At which pressure does the change in volume per atom of Ti2AlAuO6 (P4/mmm) reach -3.0 %, within 0.2 %? We answer this with calculations using PBEsol in the unnamed code. Only a fixed set of settings is available. These are 3, 6, 9 and 12 GPa.

We begin with 12 GPa. This gives -5.6 %. The first run used the setting at one end of the range, and its result was too low. Only settings on one side of it are left. The next run uses 9 GPa. It gives -4.3 %. A linear estimate from the last two runs points to about 6.0 GPa. We take the nearest setting, 6 GPa. The result is -3.0 %. The tolerance is met. The search took three runs in total.